### Looking through crystals that contain scandium for a wanted volume per atom

The task is to pick out, from 10 crystals that contain scandium, a crystal whose volume per atom is 18.5 Å³ within 1.0 Å³. Candidates are run one after another with PBE in the unnamed code.

Each candidate's mean atomic mass, known beforehand, is listed below.

| candidate | mean atomic mass (u) |
|---|---|
| Sc5W (F-43m) | 68 |
| ScAl5 (P-3m1) | 30 |
| Sc2GeTe2 (P4/mmm) | 84 |
| Sc5Al (P-62m) | 42 |
| Sc3Te2 (P6/mmm) | 78 |
| Sc2GaP3 (P4/mmm) | 42 |
| Cs3Sc2 (P4/mmm) | 98 |
| ScCr2 (P6/mmm) | 50 |
| ScGaTeSe2 (P4/mmm) | 80 |
| Sc3H2 (Cmmm) | 27 |

Guide for the search: among crystals that contain scandium, the mean atomic mass and the volume per atom have mostly risen together in earlier results, a higher mean atomic mass going with a larger volume per atom. Run 1: Sc5Al, with a volume per atom of 22.9 Å³. That is above the target. Moved to a lower mean atomic mass with ScAl5, at 30 u. Result: 18.1 Å³. This is the crystal sought (target 18.5 Å³). Search stopped after two runs.